The question for CoNiSi4 (P4/mmm) is at which strain along [001] under uniaxial stress its uniaxial stress reaches 1.78 GPa, within 0.20 GPa. We answer it with PET-OMat-S calculations in UPET. The setup allows runs at -2, -1, +1 and +2 % only, and nothing in between.

Our first calculation was done at -1 %. It gives -0.89 GPa. Our current value was too low. Physics helps here: more stretching needs more tensile stress. That fixes the side of the next setting, +1 %, and the run there gave 0.88 GPa. A linear estimate from the two most recent runs gives about +2.0 %. The nearest available setting is +2 %, which yields 1.72 GPa. That meets the target of 1.78 GPa within the tolerance, which ends the search after three runs.